## Worked example: choosing among crystals of space group Cmm2 by mean nearest-neighbour distance

Using PBE calculations in VASP, one crystal at a time, we look among 12 crystals of space group Cmm2 for a mean nearest-neighbour distance of 2.465 Å, within 0.030 Å.

Before any calculation, the mean atomic mass of all candidates is known. It is listed below.

\begin{tabular}{lr}
\hline
candidate & mean atomic mass (u) \\
\hline
In4As3P & 89.38 \\
Si2GeSnO8 & 31.29 \\
NbW2Mo3 & 124.74 \\
Mg2ZnCdTe2Se2 & 79.94 \\
Si3Ge2SnC2 & 46.53 \\
Zn3CdTe2S2 & 78.48 \\
Ta2NbVO8 & 52.81 \\
SrZrAg2Se4 & 88.81 \\
Co7Cu & 59.51 \\
AlIn3P2N2 & 57.68 \\
MgCd3Se2S2 & 72.95 \\
Zr3HfNb2Zn6 & 85.85 \\
\hline
\end{tabular}

For crystals of space group Cmm2, earlier results indicate that mean atomic mass and mean nearest-neighbour distance mostly rise together: those with a higher mean atomic mass tend to have a larger mean nearest-neighbour distance. We let this steer the search.

For AlIn3P2N2, our first candidate, the result is 2.177 Å. We are below the target and therefore move to a higher mean atomic mass. For Mg2ZnCdTe2Se2, at 79.94 u, we find 2.614 Å. Joining the last two results by a straight line, we expect the target near a mean atomic mass of 72.35 u. The closest remaining candidate is MgCd3Se2S2, at 72.95 u, which yields 2.548 Å. The straight line through the two latest results meets the target at a mean atomic mass of about 64.16 u. Among the remaining crystals Co7Cu, with 59.51 u, is closest, and its result is 2.473 Å. With this result the search ends, since the crystal matches the target of 2.465 Å.